Calculations with PBE+U in VASP are made, one candidate after another, to find which of 14 crystals of three elements reaches a maximum atomic spin moment of 1.8 μB within 0.2 μB.

Earlier calculations provide the volume per atom for every candidate. These values are given in the following table.

```
candidate  structure  volume per atom (Å³)
Gd5Al9Ga6       R-3m                 19.77
FeCu4F7        F-43m                 15.23
Ca4Cr2O7        Cmce                 12.96
NiCu5O4       Pmn2_1                 12.22
Mn3FeF8          P-4                 12.14
YCoF6       P4_2/mcm                 12.26
Li5NiF8         C2/m                 10.21
Na4Cr5O12        P-3                 10.92
MnCuO3           R-3                 10.06
Al4NiO7         Cmcm                 11.51
Al2CuO4       spinel                  9.66
EuYPt           Pnma                 27.82
CoCuF3          R-3c                 12.10
Ba2Fe3O5        P2/m                 16.19
```

Within crystals of three elements, earlier calculations show that a larger maximum atomic spin moment mostly accompanies a larger volume per atom. Candidates are chosen with this in mind. The first calculation concerns Ba2Fe3O5, and the result is 3.7 μB. A smaller volume per atom is called for, as the last value was too high. For Al4NiO7, with a volume per atom of 11.51 Å³, the calculation gives 1.8 μB. This crystal is the one sought, and the search concludes after two runs.